# Searching crystals of space group Cmmm for a target Fermi velocity

Among 11 crystals of space group Cmmm, one with a Fermi velocity of 10.144 ×10⁵ m/s (tolerance 0.200 ×10⁵ m/s) is sought. Each candidate is calculated in turn with PW91 in FLEUR. All structures had been relaxed with PBEsol first.

Already available for all candidates is the mean atomic mass:

\begin{tabular}{lr}
\hline
candidate & mean atomic mass (u) \\
\hline
ZrSi & 59.7 \\
NbMo & 94.4 \\
Ni3Pd & 70.6 \\
MnCu3 & 61.4 \\
MnMo & 75.4 \\
TiTaGe2 & 93.5 \\
Fe3Pd & 68.5 \\
WMo & 139.9 \\
Ag3Pt & 129.7 \\
TiNbGe2 & 71.5 \\
InCo2Ni & 72.8 \\
\hline
\end{tabular}

Guide: for crystals of space group Cmmm, earlier results show a higher Fermi velocity mostly where the mean atomic mass is higher. The first run, for ZrSi, gives 4.814 ×10⁵ m/s. Below the target, so a higher mean atomic mass is needed: Ag3Pt, at 129.7 u, gives 10.014 ×10⁵ m/s. So this crystal is the one sought.